Among 16 crystals that contain gallium, we searched for one with a band gap of 0.54 eV, within 0.10 eV, calculating the band gap with LDA in SIESTA 5.4.2 for one candidate at a time. The geometries were taken from an earlier relaxation with r2SCAN. The table below gives the known mean atomic mass of each candidate.

```
candidate   structure  mean atomic mass (u)
Al2Ga3N5          R3m                  33.3
Al2Ga3As5         R3m                  63.8
AlGa2InO6          Cm                  37.7
YSc2GaN4           Cm                  38.1
Ga5As4P           R3m                  67.9
MnGa4           Im-3m                  66.8
Ga2O3            C2/m                  37.5
GaBP2           P-3m1                  35.6
AlGaRh2          R-3m                  75.6
Al2Ga3P5          R3m                  41.8
ScGa5N6         P-4m2                  39.8
AlGa2Sb3           Pm                  88.6
Ga2In5As7         R3m                  88.4
Al5GaAs3P3       P3m1                  43.5
Sc2AlGaN4          Cm                  30.3
ScAl3Ga4N8         Pm                  32.3
```

Candidates were chosen according to earlier findings for crystals that contain gallium, in which a higher mean atomic mass mostly accompanied a smaller band gap.

We began with Sc2AlGaN4, which gave 0.86 eV. This result was too high, so a crystal with a higher mean atomic mass was taken next: Ga2O3, with 37.5 u, gave 2.10 eV. The value for Ga2O3 did not follow the rule of thumb and lay further from the target. The mean atomic mass alone thus did not decide the outcome, and the search proceeded. Since the value exceeded the target, the next candidate was chosen with a higher mean atomic mass. The calculation for Ga5As4P (67.9 u) yielded 0.50 eV. The search among crystals ended here, as this candidate matched the target within the tolerance.